For TiGeO4 (Cmmm), we look for the pressure that gives a lattice parameter a of 6.2818 Å, to within 0.0030 Å. Each run is a rigid-ion Morse calculation in LAMMPS 22 Jul 2025. The choice is restricted to 0, 2.5, 5 and 7.5 GPa, since these are the only settings at which a run can be made.

Starting at 7.5 GPa, we find 6.2631 Å.
So far the value is too low. Physics gives a clear hint here: pressure usually shortens the lattice parameters. Following that hint, we move to 2.5 GPa and obtain 6.3017 Å.
Drawing a straight line through the last two results, we expect the target at roughly 5.1 GPa. We run at 5 GPa, the closest available setting, and obtain 6.2819 Å.
This result lies within the tolerance, which completes the search.

For reference, every run from the steps above is collected in the following table, in the order in which it was made.

```
pressure (GPa)   a (Å)
7.5             6.2631
2.5             6.3017
5               6.2819
```